Which of the crystals that contain iodine has the wanted static permittivity

The question is which of 12 crystals that contain iodine has a static permittivity of 5.3, within 0.4. The static permittivity is calculated for one candidate at a time with PBE+D3(BJ) in Quantum ESPRESSO. The following table shows the band gap of the candidates, as obtained in earlier calculations.

```
candidate         band gap (eV)
PbI2 (CdI2 type)            2.2
BaI2 (Pnma)                 3.3
BeIBr (Ima2)                4.4
SrHI (P4/nmm)               3.1
Cd2I3Cl (R-3m)              1.9
BiSbI6 (R3)                 2.1
NaI (rock salt)             3.8
BiI3 (R-3)                  2.4
MgI2 (CdI2 type)            3.5
NaI (P6_3/mmc)              3.6
InSbI3Cl3 (P3)              2.0
CsI (rock salt)             4.0
```

Among crystals that contain iodine, the band gap and the static permittivity have mostly moved in opposite directions in earlier results: where the band gap is larger, the static permittivity is usually lower. The search uses this as a guide.

Cd2I3Cl is calculated first and gives 9.7. Above target. The next choice is SrHI, with a larger band gap of 3.1 eV, giving 9.1. That is too high, so the next candidate should have a larger band gap: CsI, with 4.0 eV. It gives 5.3. This is the crystal that was looked for, so the search ends here.